There are 11 candidates, all of them crystals that contain molybdenum. We want one with a density of 12.691 g/cm³, accurate to 0.200 g/cm³. The calculations use PBEsol, run in VASP.

We already have the mean atomic mass for each crystal. It is shown in the table.

```
candidate        mean atomic mass (u)
WMo3 (R-3m)                    117.92
MoSn3O8 (Immm)                  48.34
Ta2VMoC4 (R-3m)                 69.60
W3MoSi7Ge (Cm)                  76.39
HfMoO5 (Pm)                     50.63
ScMnCoMo (P4mm)                 63.69
WMo3 (Fm-3m)                   117.92
TiTaMo2 (P2/m)                 105.18
NbMo2 (P-3m1)                   94.94
HfMoN2 (P3m1)                   75.61
Mo3C (Pnma)                     74.97
```

For crystals that contain molybdenum, earlier results link the mean atomic mass to the density. A higher mean atomic mass mostly comes with a higher density. The search follows this trend.

We start with Mo3C. The calculation gives 9.887 g/cm³. Too low. Next comes TiTaMo2, with a higher mean atomic mass of 105.18 u. It yields 10.971 g/cm³. The result falls short of the target. The next candidate should have a higher mean atomic mass. We take WMo3 (R-3m), whose mean atomic mass is 117.92 u, and obtain 12.673 g/cm³. The tolerance is met. We have found the crystal after three runs.